## Finding the strain along [100] under uniaxial stress that sets the uniaxial stress of TaTe2 (C2/m)

We ask at which strain along [100] under uniaxial stress the uniaxial stress of TaTe2 (C2/m) reaches 0.57 GPa, within 0.10 GPa. PBE+D3(BJ) calculations in VASP answer this. Calculations are available only at -2, -1, +1 and +2 %.

The search begins at −2 %, with a result of −1.36 GPa.

Because more stretching needs more tensile stress, a result that is too low points to −1 %. That setting gives −0.62 GPa.

A straight line through the last two runs reaches the target at about +0.6 %. The nearest available setting is +1 %. It gives 0.55 GPa.

The target is reached within the tolerance. In total, three runs were made.